### The biaxial strain in the (010) plane at which HfAlGaMoO8 (Cm) attains a chosen volume per atom

Here the question is at which biaxial strain in the (010) plane the volume per atom of HfAlGaMoO8 (Cm) comes to 12.470 Å³ (within 0.040 Å³). Calculations with PET-MAD-S 1.6 in UPET 0.3.1 provide the answer. Runs are available at -2.4, -1.2, 0, +1.2 and +2.4 % and at no other settings.

The first run, at 0 %, gives 12.275 Å³.
The value so far is too low. Since stretching a crystal usually gives it more volume, the next run moved to +2.4 %, which gave 12.671 Å³.
Following a straight line through the two most recent runs, we expect the target around +1.2 %. At +1.2 %, the nearest available setting, we obtain 12.470 Å³.
This meets the target of 12.470 Å³ within the tolerance, which concludes the search.